### Which strain along [0001] under uniaxial stress gives MgTe (wurtzite) the wanted band gap

The goal is the strain along [0001] under uniaxial stress at which MgTe (wurtzite) has a band gap of 2.21 eV, to within 0.01 eV. Runs use PBE in GPAW. Runs are only possible at the settings 0, +0.8, +1.6 and +2.4 %.

Starting at 0 %, the result is 2.23 eV. +0.8 % is tried next and gives 2.21 eV. It was the only direction left, because the first run used an extreme setting and its value was too high. That is close enough to the target of 2.21 eV, and no further runs are needed.